# Which of the crystals of space group I4_1/amd has the volume per atom I was after

Here the goal is a volume per atom of 10.5 Å³, to within 0.9 Å³, among 8 crystals of space group I4_1/amd. I did the calculations one by one with PBE+D3(BJ) in the unnamed plane-wave code.

For each candidate I already had the mean atomic mass, shown in this table.

| candidate | mean atomic mass (u) |
|---|---|
| CaC4O4 | 17 |
| TiO2 | 27 |
| Ge | 73 |
| HfSiO4 | 45 |
| NaI | 75 |
| As2Se | 76 |
| Sn | 119 |
| Cs | 133 |

I chose the next candidate using a trend from earlier results: for crystals of space group I4_1/amd, a higher mean atomic mass mostly means a larger volume per atom.

I started with As2Se, which gives 21.1 Å³. Since the value is too high, the next choice is Ge, whose mean atomic mass is lower at 73 u. The result is 18.6 Å³. This is too high, so a crystal with a lower mean atomic mass is next: HfSiO4, with 45 u. It gives 10.9 Å³. So this crystal is the answer, after three runs.